Among 9 crystals that contain phosphorus, one with a minimum direct gap of 0.568 eV within 0.050 eV is sought. PBE+D3 calculations in SIESTA 5.4.2 treat one candidate at a time. The table lists the formation energy of every candidate, taken from earlier calculations.

| candidate | formation energy (eV/atom) |
|---|---|
| InAgP2O6 (C2) | −1.534 |
| Ga3In2P5 (C2) | −0.354 |
| P2O5 (Fdd2) | −1.806 |
| AlGaSbP (P3m1) | −0.285 |
| InCuP2O6 (C2) | −1.496 |
| AlGaIn2P4 (Cm) | −0.359 |
| AlBPN (P-6m2) | −0.509 |
| Al2BAsP2 (I-4m2) | −0.295 |
| Li4PH (I4_1/a) | −0.587 |

In earlier results for crystals that contain phosphorus, those whose formation energy is higher mostly have a smaller minimum direct gap. The selection follows this rule, restricted to crystals that contain phosphorus. Ga3In2P5 comes first and gives 1.189 eV. This is too high, so a crystal with a higher formation energy is next: AlGaSbP, with −0.285 eV/atom. It gives 0.261 eV. This is too low, so a crystal with a lower formation energy is next: Al2BAsP2, with −0.295 eV/atom. It gives 0.841 eV. Search ended without a match. The results so far and the search rule place the wanted crystal at a formation energy between −0.295 eV/atom and −0.285 eV/atom, but none of the untried candidates falls in that range. The closest result was that of Al2BAsP2, at 0.841 eV.